**Picking a crystal from crystals that contain oxygen by its minimum direct gap**

In this example we had 12 crystals that contain oxygen and wanted to find one with a minimum direct gap of 1.95 eV, within 0.20 eV. We calculated the minimum direct gap with LAK in VASP 6.6.1, one candidate at a time. We did not relax the structures in this step. They had already been relaxed with r2SCAN+D3(BJ). To guide the search, we used the mean atomic mass, which was already known for all candidates. The table below gives it.

| candidate | structure | mean atomic mass (u) |
|---|---|---|
| H2O | P4_2nm | 6 |
| H2O | Cmc2_1 | 6 |
| BiIO | P4/nmm | 117 |
| MgSn5O6 | P4mm | 59 |
| MgSnO2 | Imma | 44 |
| MgCd2SnO4 | Amm2 | 54 |
| SnO | Pmn2_1 | 67 |
| H2O | I4_1/amd | 6 |
| H5C9SClO | P-1 | 12 |
| Ge3Bi2O9 | P6_3/m | 56 |
| H2O | C222_1 | 6 |
| ZnSn3O4 | Pmm2 | 61 |

We used a trend seen in earlier results for crystals that contain oxygen: those with a higher mean atomic mass mostly had a smaller minimum direct gap. This guided which candidate we picked.

We began with H2O (I4_1/amd) and obtained a minimum direct gap of 6.51 eV. Since the value was too high, the next candidate needed a higher mean atomic mass. We took ZnSn3O4 (61 u), which gave 1.85 eV. The value lay within the tolerance, so this crystal was the one, and the search was complete after two runs.